The question addressed here is what share of Al replaced by Ga gives AlBN2 (P3m1) a mean nearest-neighbour distance of 1.654 Å, allowing a deviation of 0.001 Å. It is answered by calculations with PET-OMat-S in UPET. Calculations are available only at 0, 33.3, 66.7 and 100 %.

The first run, at 66.7 %, gives 1.658 Å. The value is too high. To establish which way to move, a further run is made at 100 %, with the result 1.663 Å.

A straight line through the last two runs reaches the target at about 40 %. The nearest available setting, 33.3 %, gives 1.654 Å. The tolerance is satisfied with this run, which concludes the search after three runs.

For reference, the runs are summarised below in the order of their execution.

| share replaced (%) | mean nearest-neighbour distance (Å) |
|---|---|
| 66.7 | 1.658 |
| 100 | 1.663 |
| 33.3 | 1.654 |